## Selecting by energy above the bulk among single layers

Among 14 single layers, I wanted to find one with an energy above the bulk of 0.40 J/m², allowing 0.01 J/m². Rather than calculating all of them, I computed the energy above the bulk with r2SCAN+D3(BJ) in VASP 6.6.1 for one candidate after another. The following table summarises the mean nearest-neighbour distance of each candidate, taken from calculations carried out earlier.

| candidate | mean nearest-neighbour distance (Å) |
|---|---|
| Sn2Se3S | 2.641 |
| InSbTe3 | 2.961 |
| Tl2O | 2.534 |
| GaSbTeSe2 | 2.683 |
| ScInSe3 | 2.577 |
| Mo4Te2SeS5 | 2.460 |
| As2Se3 | 2.470 |
| Zr2Hf3S10 | 2.543 |
| BiClO | 2.560 |
| InTe | 2.815 |
| BiSb5Te9 | 3.025 |
| NbW3Se4S4 | 2.451 |
| Sn3Se4S2 | 2.634 |
| SnTeS | 2.725 |

For single layers, previous results indicate that the energy above the bulk is mostly lower when the mean nearest-neighbour distance is larger. This tells me which candidate to take next.

The first candidate is GaSbTeSe2, with an energy above the bulk of 0.33 J/m².

As the value is too low, I went on to As2Se3, whose mean nearest-neighbour distance of 2.470 Å is smaller. The calculation gives 0.40 J/m².

This crystal is the one sought, and two runs were enough to find it.